## Searching crystals of space group C2 for a chosen band gap

One by one, 10 crystals of space group C2 are calculated with PBEsol in Quantum ESPRESSO 7.5, with the goal of finding a band gap of 1.1 eV within 0.2 eV.

For every candidate, the mean atomic mass is known in advance and is given in the following table.

```
candidate     mean atomic mass (u)
ZrHf2TiNb2N6                    64
AlGaAsP                         51
TiSi2O6                         22
ZrSi2O6                         27
Al8Cu3Ru                        42
SiGeSn2Se4S4                    65
ZnCu2SnSe2S2                    67
Ga3In2As3N2                     69
Cs3RbO4                         69
HfSi2O6                         37
```

Within crystals of space group C2, earlier results link a higher mean atomic mass to a smaller band gap in most cases, which offers a guide for the search.

The search starts with TiSi2O6, whose band gap is found to be 4.3 eV. Being above the target, this result leads us to AlGaAsP, which has a higher mean atomic mass of 51 u. The calculation returns 1.1 eV. That crystal meets the target within the tolerance, so the search concludes here, having taken two runs.